Candidates among crystals of space group P2 for a chosen band gap

Among 11 crystals of space group P2, one with a band gap of 1.810 eV (tolerance 0.200 eV) is sought. The band gap is calculated candidate by candidate using PBEsol in GPAW 26.7.0.

The formation energy of each candidate, known from earlier calculations, is listed below.

| candidate | formation energy (eV/atom) |
|---|---|
| LaLuTaNbO8 | -3.23 |
| AlCuMo2S8 | -0.49 |
| LaLuTa2O8 | -3.25 |
| HfTiMo2Si8 | -0.55 |
| GeCO4 | -1.26 |
| Si2GeSnO8 | -2.14 |
| SnCO4 | -1.23 |
| HfTiTa2Si8 | -0.59 |
| K5NaSb2O8 | -1.61 |
| Si4GeSn3 | 0.12 |
| Si2GeSnSe8 | -0.30 |

Candidates are picked using a trend seen in earlier results for crystals of space group P2, where a higher formation energy mostly goes with a smaller band gap.

The first calculation, for Si2GeSnO8, gives a band gap of 2.846 eV. This is too high, so a crystal with a higher formation energy is tried next: GeCO4, whose formation energy is -1.26 eV/atom. It gives 3.836 eV. GeCO4 goes against the expected trend, moving the result away from the target. Other factors besides the formation energy must matter. As the result is too high, the search moves to a higher formation energy, choosing Si4GeSn3 (0.12 eV/atom). This gives 0.000 eV. Drawing a straight line through the two latest results gives a formation energy of about -0.53 eV/atom. HfTiMo2Si8, with -0.55 eV/atom, is the nearest of those remaining and gives 0.000 eV. As the result is too low, the search moves to a lower formation energy, choosing SnCO4 (-1.23 eV/atom). This gives 1.778 eV. With this result the crystal sought has been found, and the search ends.